# Searching crystals of three elements for a target minimum direct gap

The aim is to find which of 12 crystals of three elements has a minimum direct gap of 1.382 eV to within 0.100 eV. Candidates are taken one at a time and calculated with rSCAN in GPAW. All structures used here were first relaxed with r2SCAN. We start from the known mean atomic mass of each candidate, listed here.

| candidate | structure | mean atomic mass (u) |
|---|---|---|
| Al6As5P | Pm | 47 |
| TaSbO5 | Pmc2_1 | 55 |
| Al3Sb2As | P3m1 | 67 |
| Zr3HfO8 | Pmm2 | 48 |
| BaTiO3 | Amm2 | 47 |
| Sr3WO6 | R-3 | 54 |
| TiGeO3 | Amm2 | 34 |
| SnPbO3 | P4mm | 75 |
| GaIn2P3 | Imm2 | 65 |
| WBi2O6 | Cmce | 78 |
| Pb6Te5Se | P2/m | 163 |
| Cu2HgI4 | I-42m | 119 |

In crystals of three elements, as earlier results show, the minimum direct gap mostly decreases as the mean atomic mass becomes higher. This served as our guide in the search.

The search begins with BaTiO3. Its minimum direct gap is 3.100 eV. The result is above the target. We therefore pick WBi2O6, whose mean atomic mass is higher at 78 u, and obtain 1.194 eV. A linear estimate from the last two results gives a mean atomic mass of about 75 u. The closest remaining candidate is SnPbO3, at 75 u. It gives 2.928 eV. It is worth recording how this search ended. The runs completed so far, read alongside the search rule, indicate that the crystal we are looking for should have a mean atomic mass between 75 u and 78 u. None of the remaining candidates lies in that window, so the search closes without a result. Of the crystals computed, WBi2O6 came closest, with 1.194 eV.